For Al6As5P (Pm), the task is to tune the biaxial strain in the (001) plane until the band gap is 1.190 eV to within 0.030 eV. The calculations were done with r2SCAN in VASP 6.6.1. Keep in mind that runs are only possible at -4.5, -3, -1.5 and 0 %, so the answer has to be one of those settings.

I started at 0 % and got 1.695 eV.
That first value was too high, and because it came from the setting at the edge of the range, there's just one direction left to try. −1.5 % came next and gave 1.567 eV.
That moved the right way but not far enough, so the next run is further on, at −4.5 %. It gives 1.178 eV.
That sits within the tolerance of the target, so no further runs are needed. Total: three runs.
Between the calculated settings, interpolation puts exactly 1.190 eV at around −4.41 %.